# Electron affinity of films with (10-11) faces: screening for a target value

Target: electron affinity of 3.75 eV, within 0.10 eV, among 11 films with (10-11) faces. Method r2SCAN, program unnamed, one candidate per run. From earlier calculations, the band gap is available for every candidate. These values are tabulated below.

| candidate | crystal structure | film | band gap (eV) |
|---|---|---|---|
| Si(10-11) | P6_3/mmc | 10.3 Å, H-capped | 1.049 |
| ScInO3(10-11) | R-3 | 13.2 Å | 2.839 |
| CoAs2O6(10-11) | P-31m | 6.1 Å | 1.530 |
| Sc2O3(10-11) | P-3m1 | 10.3 Å | 1.849 |
| Ag6TeO6(10-11) | R-3 | 10.0 Å | 0.452 |
| CaSnO3(10-11) | R-3 | 13.6 Å | 2.724 |
| TiZnO3(10-11) | R-3 | 4.2 Å | 3.354 |
| SrMg2As2(10-11) | P-3m1 | 13.5 Å | 1.839 |
| MgZn2N2(10-11) | P-3m1 | 10.2 Å | 0.545 |
| BaCd2As2(10-11) | P-3m1 | 13.9 Å | 0.739 |
| GeO2(10-11) | P3_121 | 10.3 Å | 1.381 |

Previous results show that, for films with (10-11) faces, the band gaps and electron affinities mostly move in opposite directions: a larger band gap goes with a smaller electron affinity. The choice was made accordingly.

The search begins with Sc2O3(10-11), which gives 1.74 eV.

This is too low, so a crystal with a smaller band gap is taken next: Ag6TeO6(10-11), with 0.452 eV. It gives 5.13 eV.

The target corresponds, by a straight line through the two latest results, to a band gap of about 1.021 eV. Si(10-11) is closest at 1.049 eV. It gives 3.70 eV.

This crystal is the one sought, and the search ends here.